Finding the biaxial strain in the (001) plane at which Si2GeO6 (C2) reaches a given minimum direct gap

Using PBE in GPAW 26.7.0, we search for the biaxial strain in the (001) plane at which the minimum direct gap of Si2GeO6 (C2) lies within 0.004 eV of 4.732 eV. The setting cannot be varied freely here, because results can be obtained at -2, -1, 0, +1 and +2 % and at no other values.

At +1 %, the starting point, the result is 4.764 eV. The value is above the target. Since one run alone does not show the direction, we try -1 % next and obtain 4.807 eV.

The straight line through the two latest runs meets the target at about +2.5 %. Taking the nearest available setting, +2 %, we find 4.734 eV. The result is within the tolerance of the target, so we stop here, having made three runs.